**Finding the right ionisation energy among sheets that contain molybdenum**

The aim here is to find, among 12 sheets that contain molybdenum, one with an ionisation energy of 8.267 eV to within 0.070 eV. Each candidate is calculated in turn using r2SCAN+D3(BJ) in the unnamed code.

The mean nearest-neighbour distance of every candidate is already known from earlier calculations. The table below collects these values.

| candidate | form | mean nearest-neighbour distance (Å) |
|---|---|---|
| WMoSe2S2 | 2 layers | 2.444 |
| Mo5Te2Se8 | 2 layers | 2.547 |
| NbReMoS6 | single layer | 2.399 |
| WMoO4 | single layer | 2.018 |
| VMoO5 | single layer | 1.706 |
| MoTeSe | 3 layers | 2.597 |
| MoS2 | 3 layers | 2.401 |
| WMo2S6 | single layer | 2.401 |
| CdMoTeO6 | 2 layers | 1.860 |
| WMoTe2S2 | single layer | 2.507 |
| WMoTe4 | single layer | 2.720 |
| MoSeS | 3 layers | 2.440 |

Earlier work on sheets that contain molybdenum suggests a helpful rule for them: where the mean nearest-neighbour distance is larger, the ionisation energy is mostly lower. This guides the choice.

The search opens with MoS2, and its ionisation energy is 5.540 eV. Too low, so a smaller mean nearest-neighbour distance is called for. The next choice is CdMoTeO6, at 1.860 Å, and it yields 8.291 eV. This is the crystal we were looking for, so the search stops here.